Which of 9 crystals that contain titanium has a net spin moment per atom of 0.084 μB, within 0.007 μB? The net spin moment per atom is computed one candidate at a time with PW91 in GPAW. The structures were relaxed with PBE beforehand. Previous calculations provide the density of states near the Fermi level for each candidate, listed below.

| candidate | DOS within 0.2 eV of the Fermi level (states/eV per atom) |
|---|---|
| ZrTiCoSi2 (I-4m2) | 0.877 |
| TiVO4 (I-4m2) | 0.554 |
| LaTiRuSnO6 (F-43m) | 0.347 |
| TiAl3O6 (R3) | 0.447 |
| TiCo4W (F-43m) | 1.596 |
| HfTiCoSi2 (I-4m2) | 0.803 |
| TiGa3O6 (R3) | 0.399 |
| TiIn3O6 (R3) | 0.352 |
| TiVCrN3 (P3m1) | 0.498 |

The choice uses a trend from earlier results for crystals that contain titanium: where the density of states near the Fermi level is higher, the net spin moment per atom is mostly larger too.

I started with TiVO4. Its net spin moment per atom comes out as 0.163 μB. Too high. A lower density of states near the Fermi level should help, so LaTiRuSnO6 (0.347 states/eV per atom) comes next and yields 0.089 μB. That is the one, so no further candidates need to be checked.